Using VASP 6.6.1 with PBE, we look for the share of Ta replaced by V at which the mean nearest-neighbour distance of TaC (rock salt) comes to 2.08 Å, to within 0.01 Å. At settings other than 0, 33.3, 66.7 and 100 %, no runs can be done.

Starting at 33.3 % yields 2.17 Å. One point cannot show which way lowers the value, so a second run is made at 100 %: 2.08 Å. This falls within the tolerance, so the search for 2.08 Å ends with two runs.